**Finding the pressure at which Ca2TaAlO6 (I4/m) reaches a given volume per atom**

The task is to find the pressure at which Ca2TaAlO6 (I4/m) has a volume per atom of 10.59 Å³, within 0.04 Å³. For this, calculations are made with LDA in VASP. Calculations can be run only at the following settings: 0, 4, 8, 12 and 16 GPa.

To begin with, a calculation is made at 0 GPa. It gives 10.78 Å³. A value that is too high has been obtained. As pressure lowers the volume per atom, the next run is made at 4 GPa. This run yields 10.57 Å³. The target is therefore met within the tolerance, and the search ends here after two runs.